Finding the biaxial strain in the (001) plane that gives Zn2SeS (P-4m2) a target volume per atom

The volume per atom of Zn2SeS (P-4m2) should come to 21.938 Å³, within 0.010 Å³. I search over the biaxial strain in the (001) plane, with PBE in VASP 6.6.1. Only 0, +0.5, +1 and +1.5 % can be computed, so I stay with those.

I start at 0 %. It gives 21.842 Å³. The value so far is too low. Since stretching a crystal usually gives it more volume, I moved to +0.5 %, which gave 21.935 Å³. That is within the tolerance, so I stop here.